## Biaxial strain in the (0001) plane as a means of setting the maximum zone-centre phonon frequency without LO shift of WSe2 (P6_3/mmc)

We determine the biaxial strain in the (0001) plane at which the maximum zone-centre phonon frequency without LO shift of WSe2 (P6_3/mmc) reaches 307.71 cm⁻¹ to within 0.40 cm⁻¹, using PBE+D3(BJ) calculations performed with VASP. The set of settings at which runs were possible comprises -1.6, -0.8, 0, +0.8 and +1.6 % and no others.

At 0 %, the first result is 305.50 cm⁻¹. The first value is below the target, and a single point cannot show the trend. A run at -1.6 % therefore follows, giving 309.40 cm⁻¹.

The straight line through the preceding two runs meets the target at roughly -0.91 %. At the nearest available setting, -0.8 %, the result is 307.53 cm⁻¹. With this result inside the tolerance, the search is complete after three runs in total.

The runs described above are listed below in the order in which they were carried out.

```
strain (%)  max. phonon at Γ, no LO shift (cm⁻¹)
0                                         305.50
-1.6                                      309.40
-0.8                                      307.53
```